We searched among 9 crystals that contain germanium for one with a shear modulus of 13.8 GPa, within 3.0 GPa, calculating the shear modulus with MACE-MPA-0 in MACE 0.3.16 for one candidate at a time. Earlier calculations provide the volume per atom for each candidate, and these values are collected in the following table.

| candidate | structure | volume per atom (Å³) |
|---|---|---|
| MgGeAsP | P-4 | 23.898 |
| HfGeN2O | I4mm | 15.529 |
| Ge4SnPb3 | P-43m | 31.269 |
| MgNi2Ge | Heusler | 13.027 |
| Ge3SnTeSe3 | P4/mmm | 25.089 |
| TiNi3Si3Ge | Pm | 13.354 |
| Ni4Ru4Si5Ge3 | Pm | 13.576 |
| GeSn9 | R3m | 34.492 |
| Ti3CoNi2Si2Ge | Pm | 13.395 |

Earlier results for crystals that contain germanium link a larger volume per atom to a lower shear modulus in most cases, and this tendency served as a guide in choosing among them.

The search started with MgGeAsP, whose shear modulus comes out as 21.3 GPa.

As the value lies above the target, the search continued with Ge3SnTeSe3, which has a larger volume per atom of 25.089 Å³ and gives 27.7 GPa.

Against the rule of thumb, Ge3SnTeSe3 yields a value further from the target, so the volume per atom alone cannot account for the trend. We continued with the candidates still left. As the value lies above the target, the search continued with Ge4SnPb3, which has a larger volume per atom of 31.269 Å³ and gives 12.7 GPa.

This result, 12.7 GPa for Ge4SnPb3, meets the target of 13.8 GPa after three runs.